**Screening crystals of space group P-42m by band gap**

Task: among 10 crystals of space group P-42m, find one with a band gap of 1.3 eV, within 0.1 eV. I compute one candidate at a time, using HSE06 in VASP. I relaxed all crystal structures with r2SCAN before these calculations.

The table gives the known mean atomic mass of every candidate.

```
candidate   mean atomic mass (u)
AlGa2InAs4                    73
AlGa2InP4                     51
AlIn7P8                       67
AlIn7As8                      89
LiTaCu2S4                     55
AlIn7N8                       59
LiTaCu2Se4                    79
Si5GeSn2                      56
ZrHf2TiO8                     52
In4SbAs2P                     95
```

My choice follows earlier results for crystals of space group P-42m, in which the band gap is mostly smaller where the mean atomic mass is higher.

The first calculation, for LiTaCu2S4, gives 2.9 eV. Too high. Moving to a higher mean atomic mass, the next choice is AlGa2InAs4 (73 u), which yields 1.3 eV. That is the crystal sought. I needed two runs to find it.